This section seeks the biaxial strain in the (001) plane for which AlGa5As6 (Cm) attains a band gap of 0.44 eV, allowing a deviation of 0.01 eV. The band gap is calculated with PBE using VASP. Runs were possible at -1.5, -0.75, 0 and +0.75 % only, and the discussion below is confined to these settings.

The first calculation, at 0 %, gives 0.33 eV.

As the value falls short of the target and the direction of change is not yet known, a second run is carried out at -1.5 %. It gives 0.44 eV. With this result, the target of 0.44 eV is met within the tolerance, and the search concludes after two runs.